Here we search for one setting. What pressure brings the lattice parameter a of CuAuO2 (R-3m) to 2.9423 Å? We accept any result within 0.0030 Å. The runs use VASP 6.6.1 with r2SCAN. Runs are possible at 0, 2, 4, 6 and 8 GPa, and at no other setting.

We begin with a run at 0 GPa. It returns 2.9883 Å. Physics tells us that pressure usually shortens the lattice parameters. The value is too high, so we step to 2 GPa. The result is 2.9717 Å.

A linear estimate from the last two runs puts the target near 5.5 GPa. We take the closest setting we have, 6 GPa. The result is 2.9406 Å. This is within the tolerance, and the search ends. In total we made three runs.